## Finding a crystal with a set mean nearest-neighbour distance among crystals of space group Pm

Among 10 crystals of space group Pm, the aim was a mean nearest-neighbour distance of 1.896 Å to within 0.030 Å. Each candidate was calculated in turn with r2SCAN in VASP.

The mean atomic mass was already known for each candidate and is listed below.

```
candidate,mean atomic mass (u)
Ni6Pd2Si7Ge,52.14
HfTi2Pb3O9,69.32
ZrHfTi2Si8,49.18
AlGa4In3As8,78.11
Na2AsPH8O10,14.54
MgZnGe2O4,37.37
HfTi2TaSi8,56.65
HgSnTeSe,131.47
TaNbAs2O10,41.69
WSnO5,54.65
```

We relied on a trend seen earlier for crystals of space group Pm, where those with a higher mean atomic mass mostly also had a larger mean nearest-neighbour distance.

We started with Na2AsPH8O10, which gave 1.276 Å.

Since the result was too low, we chose HfTi2TaSi8, with a higher mean atomic mass of 56.65 u. It gave 2.511 Å.

From a straight line through the two latest results, the target lay near a mean atomic mass of 35.68 u. We took MgZnGe2O4, at 37.37 u, and obtained 1.894 Å.

This crystal was the one sought, which ended the search.